Among 10 crystals that contain ruthenium, the aim is to find one with a mean nearest-neighbour distance of 2.4361 Å, within 0.0100 Å, calculating one candidate at a time with SCAN in VASP. The following table gives the known mean atomic mass of every candidate.

| candidate | structure | mean atomic mass (u) |
|---|---|---|
| RuW | WC type | 142.45 |
| PtRu | P4/nmm | 148.07 |
| TiTaRu2 | P4/mmm | 107.74 |
| ZrHf2RuN4 | Pmmm | 75.66 |
| Ru2W3Mo | Amm2 | 141.60 |
| NiRuSi4 | R-3m | 45.35 |
| RuSb2 | Pnnm | 114.86 |
| ZrPtRuSi2 | I-4m2 | 88.71 |
| Ru3Si2 | P-3m1 | 71.88 |
| NiPtRu2 | P3m1 | 113.98 |

The choice of the next candidate draws on earlier results for crystals that contain ruthenium: there, a higher mean atomic mass mostly accompanies a larger mean nearest-neighbour distance.

Starting with RuW, the calculation gives 2.7098 Å. To bring the value down, the next candidate is ZrHf2RuN4, whose mean atomic mass is lower at 75.66 u. The result is 2.2087 Å. Drawing a straight line through the last two results places the target near a mean atomic mass of 105.97 u. The closest remaining candidate is TiTaRu2, with 107.74 u, which yields 2.6631 Å. A straight line through the last two results puts the target at a mean atomic mass of about 91.71 u. Of the candidates left, ZrPtRuSi2 comes nearest at 88.71 u, and it gives 2.4654 Å. Taken together, the four runs narrow the expected mean atomic mass of the wanted crystal to the range between 75.66 u and 88.71 u, with 2.4361 Å as the aim. None of the candidates not yet tried lies in that range, so the search stops here. The closest value obtained was 2.4654 Å, for ZrPtRuSi2.